A crystal with a chosen mean nearest-neighbour distance among crystals of space group Pm

Using PBEsol in VASP 6.6.1, we calculate the mean nearest-neighbour distance of 8 crystals of space group Pm one after another until one reaches 1.960 Å within 0.020 Å.

The following table gives the mean atomic mass of each candidate, available before the search.

```
candidate,mean atomic mass (u)
NiPd3Pt2Si2Ge,100
Ga6Sb3As2P,80
Ti2SnPb3O9,65
RbNaH2O2,24
V4Ni4Si3Ge,50
Co3NiGe2,63
GaInAs2,84
Al3Ga2In3As6P2,67
```

The choice follows a trend from earlier results for crystals of space group Pm: those with a higher mean atomic mass mostly show a larger mean nearest-neighbour distance.

1. A first calculation for RbNaH2O2 gives 1.484 Å.
2. This is too low, so we turn to a crystal with a higher mean atomic mass: Co3NiGe2, with 63 u, gives 2.351 Å.
3. The last two results place the target at a mean atomic mass of about 45 u on a straight line. Nearest among the remaining crystals is V4Ni4Si3Ge (50 u), which gave 2.329 Å.

Search terminated without result. From the results so far and the search rule, the sought crystal should have a mean atomic mass between 24 u and 50 u. None of the untried candidates falls in this interval. Closest value obtained: 2.329 Å, for V4Ni4Si3Ge.